A screen of films with (100) faces for a chosen electron affinity

Target: an electron affinity of 4.869 eV, within 0.100 eV, from a pool of 13 films with (100) faces. Each run covers one candidate, using PBE+D3(BJ) in CP2K 2026.2. Structural relaxation was done separately, with PBE. The table below lists the band gap for each candidate, as known from earlier calculations.

```
candidate          crystal structure                    film  band gap (eV)
CsLiTeO4(100)                    I-4                   9.1 Å           2.67
Al2In3Sb3As2(100)               Imm2                   4.4 Å           1.05
ZnSnN2(100)                   Pca2_1                   8.9 Å           0.17
BaCdSbF(100)                  P4/nmm                   4.6 Å           0.69
Cs2C2SN2O(100)                     –   8 Å, O at the surface           4.14
Na4AgCl5(100)                   Immm                   6.0 Å           1.47
Cs2TeC2SN2(100)                    –  8 Å, Te at the surface           3.57
LaCuSO(100)                   P4/nmm                   8.0 Å           1.74
Ag2IBr(100)                   P4/nmm                   6.4 Å           0.50
ZnGeN2(100)                   Pna2_1                   8.3 Å           1.10
CsCSN(100)                         –   8 Å, S at the surface           4.03
GaInN2(100)                   Pmn2_1                  10.2 Å           0.77
Bi2Se3(100)                     Pnma                  17.5 Å           0.95
```

For films with (100) faces, earlier results mostly pair a larger band gap with a smaller electron affinity. Candidates are picked with this in mind.

For Bi2Se3(100), the first candidate, the result is 4.383 eV. Too low. Moving to a smaller band gap, we try Ag2IBr(100) (0.50 eV) and get 4.847 eV. The search is therefore over: this crystal meets 4.869 eV.